## Finding the biaxial strain in the plane normal to [111] that gives InSb (zinc blende) the wanted volume per atom

The goal is a volume per atom of 35.40 Å³ for InSb (zinc blende), within 0.06 Å³. We vary the biaxial strain in the plane normal to [111] and calculate each setting with r2SCAN in the unnamed code. We can run the calculations only at 0, +0.42, +0.83, +1.25, +1.67, +2.08 and +2.5 %.

Our first run uses 0 % and returns 35.23 Å³. With the value too low, we turn to +1.25 %, because stretching a crystal usually gives it more volume. This run gives 35.86 Å³.

Fitting a straight line to the last two runs puts the target near +0.34 %. We take +0.42 %, the closest setting, which yields 35.44 Å³. This meets the target of 35.40 Å³ within the tolerance, which ends the search after three runs.